For ZnCdSeS (P3m1), which biaxial strain in the (0001) plane gives a strain normal to the plane of -0.8 %? Within 0.2 % is close enough. Calculations with PBE in VASP 6.6.1 will tell. Calculations can be run at -2.4, -1.2, +1.2 and +2.4 %, and at no other setting.

We start at -1.2 %. The result is 0.8 %.

So far the value is too high. Since a crystal that is stretched in a plane usually gets thinner across it, the search moves to +2.4 %. The result is -1.7 %.

On a straight line through the last two results, the target lies at about +1.1 %. At +1.2 %, the nearest available setting, we get -0.8 %.

This meets the target of -0.8 %. We stop here.